Find the shear strain between [100] and [001] for which the mean nearest-neighbour distance of Ta2NbSi6 (C222) equals 2.5740 Å, within 0.0010 Å. The calculations use PBE and run in GPAW. Only the following settings can be computed: 0, +2.25, +4.5 and +6.75 %.

The first setting is +6.75 %. The value there is 2.5636 Å. Step 2. The value from the first run is too low. That run used an end setting, so all remaining settings lie on one side of it. We take +2.25 % next. The result is 2.5807 Å.

Draw a straight line through the last two results. It meets the target near +4.0 %. We run at +4.5 %, the closest setting. The result is 2.5736 Å. This is within the tolerance, so the search ends.